Task: find the pressure at which the density of KAuSeO6 (P312) reaches 6.11 g/cm³, within 0.05 g/cm³. Each run calculates the density with PBEsol+D3 in GPAW. Only the settings 0, 4, 8 and 12 GPa are available for runs.

The search starts at 0 GPa with a result of 5.22 g/cm³. It is known that pressure raises the density. As the value so far is too low, 4 GPa is chosen next and yields 5.59 g/cm³.

Drawing a straight line through the last two runs puts the target at about 9.6 GPa. The run at 8 GPa, nearest to it, gives 5.88 g/cm³. The linear estimate from the last two runs is about 11.2 GPa. The next run uses the nearest available setting, 12 GPa, and gives 6.14 g/cm³. That is close enough to 6.11 g/cm³, and no further runs are made.